A screen of crystals of space group P4/mmm for a chosen density

Using PBE+D3 in GPAW, the density was computed candidate by candidate to find, among 11 crystals of space group P4/mmm, one at 5.6 g/cm³ within 0.1 g/cm³. The table below gives the known mean atomic mass of each candidate.

| candidate | mean atomic mass (u) |
|---|---|
| Li2AlPb | 62.02 |
| Mg3ZnSe4 | 56.77 |
| Li2InPb | 83.97 |
| LiAlO2 | 16.48 |
| Li2SnPb | 84.95 |
| MgAlHC | 16.08 |
| CsKBr2 | 82.95 |
| Mg3ZnO4 | 25.29 |
| LiGaO2 | 27.17 |
| Mg3ZnS4 | 33.32 |
| Li2GaPb | 72.70 |

Candidates were chosen according to earlier findings for crystals of space group P4/mmm, in which a higher mean atomic mass mostly accompanied a higher density.

The first candidate was Mg3ZnSe4, with a calculated density of 4.7 g/cm³. The result fell short of the target, so a candidate with a higher mean atomic mass was calculated next. For Li2GaPb, with 72.70 u, the result was 6.5 g/cm³. A straight line through the last two results placed the target at a mean atomic mass of about 64.73 u. Of the remaining candidates, Li2AlPb came closest, with 62.02 u, and gave 5.6 g/cm³. The target was met by Li2AlPb, at 5.6 g/cm³, after three runs.